**Worked exercise: searching crystals of space group Cm for a given effective electron mass**

Calculations with PBE+D3(BJ) in GPAW 26.7.0, one candidate at a time, are used to find which of 14 crystals of space group Cm has an effective electron mass of 0.28 mₑ, within 0.01 mₑ. These calculations start from structures that had already been relaxed with PBE.

Before the search, we gather the minimum direct gap of each candidate from earlier calculations into a table.

| candidate | minimum direct gap (eV) |
|---|---|
| AlGa3Se6 | 0.718 |
| Al5Sb2As2P | 0.921 |
| Ga3In3As2P4 | 0.314 |
| Al2GaInO6 | 2.019 |
| Al2Ga4As3P3 | 1.019 |
| AlGa7As5P3 | 0.795 |
| MgZn3Se4 | 1.399 |
| Ga8SbP7 | 0.464 |
| Zn2CdHgTe4 | 0.344 |
| AlIn2As2P | 0.465 |
| MgZn3O4 | 1.272 |
| Al6SbAs3P2 | 1.329 |
| LuGa3O6 | 2.154 |
| Ga3InO6 | 1.323 |

We can be guided by a trend seen before in crystals of space group Cm: those with a larger minimum direct gap mostly have a larger effective electron mass. A calculation for MgZn3O4 comes first and yields 0.20 mₑ. Since the value is too low, we look for a larger minimum direct gap. Al2GaInO6, at 2.019 eV, gives 0.28 mₑ. This crystal meets the requirement, and we stop here after two runs.